Target in-plane stress of CdZnS2 (P3m1): scan over biaxial strain in the (0001) plane

The task was to find the biaxial strain in the (0001) plane at which the in-plane stress of CdZnS2 (P3m1) reached -1.6 GPa, within 0.2 GPa. This was answered with calculations using PBEsol in VASP 6.6.1. Runs could be carried out only at -2, -1, +1 and +2 %.

A first run was made at +2 %. It gave 2.1 GPa.

The value at that point was too high. Since more stretching needs more tensile stress, the next run used +1 %, which gave 1.1 GPa.

A straight line through the last two runs reached the target at about -1.7 %. The nearest available setting was -2 %, which gave -2.4 GPa.

A linear estimate from the last two runs put the target at about -1.3 %, so we ran at -1 %, the closest setting available. It gave -1.2 GPa.

Both -2 % and -1 % were run, and their results bracketed -1.6 GPa without either falling inside the tolerance. The nearer one was -1 %, which gave -1.2 GPa. Joining the two results by a straight line suggested that the target would be met at about -1.3 %.